Runs with PBEsol in VASP search for the biaxial strain in the (010) plane that brings the mean nearest-neighbour distance of Co13Rh3 (Cmm2) to 2.428 Å, within 0.003 Å. At -2, -1, 0, +1 and +2 % a run is possible, and at no other setting.

The first run, at 0 %, gives 2.446 Å. Because stretching a crystal usually moves its atoms apart, a value that is too high calls for a move toward -2 %. There the result is 2.408 Å. By a linear estimate, the target lies near -0.9 %. The next run uses the nearest setting, -1 %, and returns 2.428 Å. Close enough to 2.428 Å. The search stops after three runs.